Here the volume per atom of Nb2O5 (C2/m) should come out at 13.979 Å³, within 0.020 Å³. The unknown is the strain along [001] under uniaxial stress. We search for it with HSE06 runs in VASP. Only a fixed set of settings is allowed: -1.2, 0, +1.2 and +2.4 %.

A first calculation at 0 % gives 13.850 Å³. The current value is too low. It is known that stretching a crystal usually gives it more volume. This points towards +2.4 %, which gives 14.084 Å³.

A straight line through the last two runs reaches the target at about +1.3 %. The nearest setting available is +1.2 %. It gives 13.969 Å³. This meets the target of 13.979 Å³. We stop here.